The question here is which of 14 crystals of space group I-42d reaches a minimum direct gap of 2.8 eV, within 0.1 eV. Candidates are calculated one after the other with LDA, using CP2K.

Previous calculations provide the volume per atom of each candidate. They are summarised in the table below.

| candidate | volume per atom (Å³) |
|---|---|
| MgSiSb2 | 29.3 |
| ZnCN2 | 12.5 |
| CdCN2 | 15.9 |
| AgPN2 | 10.7 |
| Zn2TeSe | 24.5 |
| GaAgTe2 | 29.4 |
| CdGeP2 | 21.6 |
| CuPN2 | 9.3 |
| AlCuSe2 | 20.9 |
| Si2GeC | 14.4 |
| Ge2SiN4 | 10.4 |
| CdSiAs2 | 23.2 |
| GeS2 | 21.7 |
| Al2GeSe | 23.0 |

Among crystals of space group I-42d, earlier results suggest that the minimum direct gap mostly falls as the volume per atom rises. The search uses this to choose the next candidate. The search starts with CdSiAs2, whose minimum direct gap turns out to be 0.7 eV. Too low, so the next choice is AgPN2, whose volume per atom is smaller (10.7 Å³). The result is 2.8 eV. With this result the search is complete. It took two runs in total.